Which of 11 crystals that contain zirconium has a maximum zone-centre phonon frequency without LO shift of 188.5 cm⁻¹, within 10.0 cm⁻¹? The candidates are calculated one by one with PET-OMat-S in UPET. Earlier calculations provide the mean nearest-neighbour distance for each candidate, as given in the following table.

| candidate | mean nearest-neighbour distance (Å) |
|---|---|
| BaZrPCl (R3m) | 2.794 |
| ZrSi2Ge2C (P3m1) | 2.216 |
| ZrW2N3 (I4/mmm) | 2.156 |
| ZrHf7Si8 (Cmmm) | 2.707 |
| Zr2NbC (P6_3/mmc) | 2.501 |
| ZrTa2W2C5 (Imm2) | 2.214 |
| Zr3CN2 (C2/m) | 2.305 |
| ZrAgS2 (R3m) | 2.645 |
| ZrHf4NbN6 (P3m1) | 2.248 |
| Zr2Ti3 (R-3m) | 2.817 |
| Zr2Ti2Si3Ge (Pm) | 2.566 |

In earlier results for crystals that contain zirconium, the mean nearest-neighbour distance and the maximum zone-centre phonon frequency without LO shift mostly move in opposite directions: a larger mean nearest-neighbour distance goes with a lower maximum zone-centre phonon frequency without LO shift. This is used to select candidates.

A first calculation for ZrW2N3 yields 610.5 cm⁻¹. The result lies above the target. Moving to a larger mean nearest-neighbour distance, the next candidate is BaZrPCl, at 2.794 Å, and it gives 321.1 cm⁻¹. This is too high, so a crystal with a larger mean nearest-neighbour distance is taken next: Zr2Ti3, whose mean nearest-neighbour distance is 2.817 Å. It gives 182.2 cm⁻¹. The search is complete, since this crystal meets the target, 188.5 cm⁻¹.